Screening the bulk modulus of crystals of space group P-4m2 that contain tellurium

The search covers 10 crystals of space group P-4m2 that contain tellurium, looking for a bulk modulus of 39 GPa with a tolerance of 1 GPa. Each candidate is calculated separately with PBEsol in VASP 6.6.1. The following table collects the volume per atom of each candidate from earlier calculations.

| candidate | volume per atom (Å³) |
|---|---|
| Hg4Te3Se | 33.186 |
| Cd3HgTe4 | 34.310 |
| Cd2TeS | 29.306 |
| MgCdTe2 | 33.794 |
| In3AgSb2Te2 | 33.873 |
| ZnCd3Te4 | 32.571 |
| NaAgHgTe2 | 29.549 |
| MgZnCd2Te4 | 32.361 |
| Hg4TeS3 | 27.635 |
| Hg2TeSe | 31.740 |

For crystals of space group P-4m2 that contain tellurium, earlier results link a larger volume per atom with a lower bulk modulus in most cases, which indicates where to look next. For MgZnCd2Te4, the first candidate, the result is 42 GPa. The value is too high, which points to a larger volume per atom. The next candidate, MgCdTe2 at 33.794 Å³, gives 39 GPa. This is the crystal sought, and the search ends.